Search among 14 crystals that contain nitrogen for a minimum direct gap of 1.13 eV, within 0.09 eV. Each candidate is calculated separately with PBE, using GPAW.

The table gives the mean nearest-neighbour distance of the candidates, taken from earlier calculations.

```json
[
  {"candidate": "LiPN2", "structure": "I-42d", "mean nearest-neighbour distance (Å)": 1.7704},
  {"candidate": "YAl2InN4", "structure": "P-42m", "mean nearest-neighbour distance (Å)": 2.0140},
  {"candidate": "Ba2NCl", "structure": "R-3m", "mean nearest-neighbour distance (Å)": 2.9500},
  {"candidate": "AgPN2", "structure": "I-42d", "mean nearest-neighbour distance (Å)": 1.8472},
  {"candidate": "LuAlN2", "structure": "P4/mmm", "mean nearest-neighbour distance (Å)": 2.2583},
  {"candidate": "Ga2InN3", "structure": "I4/mmm", "mean nearest-neighbour distance (Å)": 2.1174},
  {"candidate": "LaCuNCl", "structure": "R3m", "mean nearest-neighbour distance (Å)": 2.0604},
  {"candidate": "InAlN2", "structure": "Pna2_1", "mean nearest-neighbour distance (Å)": 1.9720},
  {"candidate": "YSc2InN4", "structure": "Cmmm", "mean nearest-neighbour distance (Å)": 2.3183},
  {"candidate": "Si4GeSnN8", "structure": "Pm", "mean nearest-neighbour distance (Å)": 1.7844},
  {"candidate": "Li3N", "structure": "P6_3/mmc", "mean nearest-neighbour distance (Å)": 2.0727},
  {"candidate": "Al3In2BN6", "structure": "P3m1", "mean nearest-neighbour distance (Å)": 1.8751},
  {"candidate": "ScAlInN3", "structure": "Imm2", "mean nearest-neighbour distance (Å)": 2.1405},
  {"candidate": "Ga3InN4", "structure": "P3m1", "mean nearest-neighbour distance (Å)": 2.0066}
]
```

For crystals that contain nitrogen, earlier results indicate that the minimum direct gap is mostly smaller where the mean nearest-neighbour distance is larger. The choice of candidates follows this trend.

For Li3N, the first candidate, the calculated minimum direct gap is 2.17 eV.

The value is above the target. The next candidate, YSc2InN4, has a larger mean nearest-neighbour distance of 2.3183 Å and yields 0.81 eV.

The linear estimate from the last two results is a mean nearest-neighbour distance of about 2.2605 Å. The closest remaining candidate is LuAlN2, at 2.2583 Å, which gives 0.41 eV.

LuAlN2 breaks the rule of thumb: its result is further from the target. Other factors than the mean nearest-neighbour distance matter here. The search continues. Since the value is below the target, we move to a smaller mean nearest-neighbour distance and take Ga2InN3, whose mean nearest-neighbour distance is 2.1174 Å. The result is 1.13 eV.

The result is within the tolerance, so this is the crystal that was looked for.